## Search over strain along [001] under uniaxial stress for a chosen mean nearest-neighbour distance of Si11GeN16 (P1)

The question is which strain along [001] under uniaxial stress brings the mean nearest-neighbour distance of Si11GeN16 (P1) to 1.738 Å, within 0.001 Å. Each run uses SevenNet-l3i5+D3(BJ) in SevenNet 0.13.0. The search is limited to runs at -2, -1, 0, +1 and +2 %.

A first calculation at 0 % yields 1.734 Å. The value so far is too low. Since stretching a crystal usually moves its atoms apart, the next run uses +1 %, which gives 1.736 Å. A linear estimate from the last two runs puts the target near +2.0 %. The closest setting, +2 %, yields 1.738 Å. This is within tolerance of the target, 1.738 Å, and the search ends after three runs.